# Matching a target minimum direct gap within a set of crystals of space group C2/m

The task is to find, among 8 crystals of space group C2/m, a crystal whose minimum direct gap is 1.60 eV within 0.04 eV. We use PBE in VASP and calculate one candidate after the other. The table below lists the formation energy for each candidate, taken from earlier calculations.

```
candidate   formation energy (eV/atom)
Na2LiCo3O6                      -1.371
LiAg3Cl4                        -0.779
Ca4AsPI2                        -1.462
Si3CO8                          -1.731
MgZnSnSe4                       -0.561
Pb6Te5Se                        -0.434
Pb6Te3Se2S                      -0.474
HfTiPt2S8                       -0.800
```

Among crystals of space group C2/m, earlier results show the minimum direct gap mostly falling as the formation energy rises: a higher formation energy usually means a smaller minimum direct gap. This guides the search.

The first candidate is Pb6Te5Se, and its minimum direct gap comes out as 0.76 eV.

Too low. Next is Na2LiCo3O6, whose formation energy is lower, at -1.371 eV/atom. Its result is 0.93 eV.

The result is below the target. We therefore pick a crystal with a lower formation energy, Si3CO8 (-1.731 eV/atom), and get 3.17 eV.

Fitting a straight line through the last two results, the target lies near a formation energy of -1.479 eV/atom. So we try Ca4AsPI2, with a formation energy of -1.462 eV/atom, and obtain 1.67 eV.

This is where the search stops without a match. Going by the results so far and the rule we used to pick candidates, the crystal we want should have a formation energy between -1.462 eV/atom and -1.371 eV/atom. None of the untried candidates falls in that window. The closest we got was Ca4AsPI2, with 1.67 eV.